Crystals of space group P4mm that contain nitrogen with a prescribed density

Among 12 crystals of space group P4mm that contain nitrogen, the one sought has a density of 7.6 g/cm³, allowing 0.2 g/cm³. Its density is obtained candidate by candidate with PET-MAD-S 1.6 in UPET. The table lists the candidates with their known mean atomic masses.

```
candidate	mean atomic mass (u)
In3Au3As2N2	111.3
Ba2VSbN4	62.9
Zr2Nb2CN	65.7
YSc2InN4	43.7
In3Au3Bi2N2	138.1
Ba2Zr2N3F3	55.6
Sc2GaInN4	41.3
Sc2AlGaN4	30.3
Zr3Nb3C2N4	52.7
ScAl2GaN4	28.1
Ta3WMo4N4	97.2
ZrHfN2	74.4
```

Within crystals of space group P4mm that contain nitrogen, earlier results link a higher mean atomic mass to a higher density in most cases, which guides the choice of candidates.

The search opens with In3Au3As2N2, whose density comes out as 9.4 g/cm³. Too high a value calls for a lower mean atomic mass. The candidate Ta3WMo4N4, with 97.2 u, is calculated next and gives 13.2 g/cm³. Ta3WMo4N4 does not follow the rule of thumb: its result lies further from the target. The mean atomic mass is only part of the picture. With the result too high, Sc2AlGaN4 is chosen for its lower mean atomic mass of 30.3 u. It returns 5.0 g/cm³. A straight line through the last two results puts the target at a mean atomic mass of about 51.5 u. Of the remaining candidates, Zr3Nb3C2N4 comes nearest (52.7 u) and gives 7.5 g/cm³. Here the crystal that was looked for is found, and no further candidates are needed.